## Searching crystals that contain germanium for a chosen volume per atom

We search among 12 crystals that contain germanium for one with a volume per atom of 14.8 Å³ within 0.6 Å³, computing one candidate after the other with rev-vdW-DF2 in VASP 6.6.1. The mean atomic mass is known beforehand for every candidate, as the table shows.

<table>
<tr><th>candidate</th><th>structure</th><th>mean atomic mass (u)</th></tr>
<tr><td>GeSn2Pb3</td><td>P3m1</td><td>155.3</td></tr>
<tr><td>GeH2</td><td>P4_32_12</td><td>24.9</td></tr>
<tr><td>GeSb4S4</td><td>P-3m1</td><td>76.4</td></tr>
<tr><td>GePb</td><td>R-3m</td><td>139.9</td></tr>
<tr><td>GePbC2</td><td>R3m</td><td>76.0</td></tr>
<tr><td>GeSe</td><td>Pnma</td><td>75.8</td></tr>
<tr><td>GePb3C6</td><td>R3m</td><td>76.6</td></tr>
<tr><td>GeSn3C4</td><td>Pmm2</td><td>59.6</td></tr>
<tr><td>HfSi7Ge4C4</td><td>P3m1</td><td>44.6</td></tr>
<tr><td>Ta5Ge3Sn3C5</td><td>P3m1</td><td>96.2</td></tr>
<tr><td>GeBiSbSe4</td><td>Cm</td><td>102.8</td></tr>
<tr><td>HfGeTe4</td><td>Cmc2_1</td><td>126.9</td></tr>
</table>

For crystals that contain germanium, earlier results link a higher mean atomic mass mostly to a larger volume per atom. We pick candidates with this in mind.

The first candidate is Ta5Ge3Sn3C5, and its volume per atom comes out as 17.8 Å³.

The value lies above the target, so the next candidate has a lower mean atomic mass: GePb3C6 at 76.6 u, giving 14.7 Å³.

With this the target 14.8 Å³ is reached, and this crystal is our answer. The search uses two runs.